Which of 11 crystals of three elements has a volume per atom of 13.99 Å³, within 0.40 Å³? The volume per atom is calculated with CHGNet 0.3.0 in the chgnet package, one candidate at a time.

The candidates are listed below together with their mean atomic mass, which is known beforehand.

```
candidate	structure	mean atomic mass (u)
NdOF	R-3m	59.7
SnSiO4	P-42_1m	35.1
CaHfO3	cubic perovskite	53.3
GaCuS2	I-42d	49.3
Al4Ni15Ge	P4/mmm	53.0
MnFePd6	Fm-3m	93.7
Li4NbO4	I4/m	20.5
In2AsP	Cm	83.9
NaZnF3	Pnma	29.1
VGaO4	Cmmm	30.8
Cr2MoO9	Cmmm	28.7
```

Among crystals of three elements, previous calculations indicate that a higher mean atomic mass usually goes with a larger volume per atom. This trend informs which candidate to examine next. Beginning with Al4Ni15Ge, the volume per atom is found to be 11.27 Å³. The last result lies below the target, which points to a crystal with a higher mean atomic mass. NdOF, at 59.7 u, produces 15.22 Å³. A linear estimate from the last two results gives a mean atomic mass of about 57.6 u. CaHfO3 is nearest among those left. Its mean atomic mass is 53.3 u, and it gives 13.81 Å³. This is the crystal the search was meant to find, and it took three runs to reach it.